We search for the biaxial strain in the (0001) plane at which the strain normal to the plane of GeSb2Te2Se2 (R-3m) equals -3.5 % within 0.4 %, using PBEsol in VASP. Runs can only be done at -3, -1.5, +1.5 and +3 %. Nothing in between is available.

The first run, at +1.5 %, gives -1.6 %.

The value so far is too high. Since a crystal that is stretched in a plane usually gets thinner across it, the next run moves to +3 %, which gives -3.3 %. This meets the tolerance, which ends the search after two runs.